## Finding the pressure that gives HgSe (zinc blende) a wanted mean nearest-neighbour distance

At which pressure does the mean nearest-neighbour distance of HgSe (zinc blende) reach 2.596 Å, within 0.005 Å? We answer this with r2SCAN calculations in VASP. Keep in mind that runs can be done at 0, 2, 4, 6 and 8 GPa and nowhere in between.

We start at 0 GPa and get 2.682 Å. The current value is too high. Since pressure usually brings the atoms closer together, we choose 4 GPa, and the result is 2.622 Å.

Draw a straight line through the last two results: it hits the target near 5.7 GPa. The nearest setting we can use is 6 GPa, and it gives 2.598 Å. That is close enough to 2.596 Å, so we stop.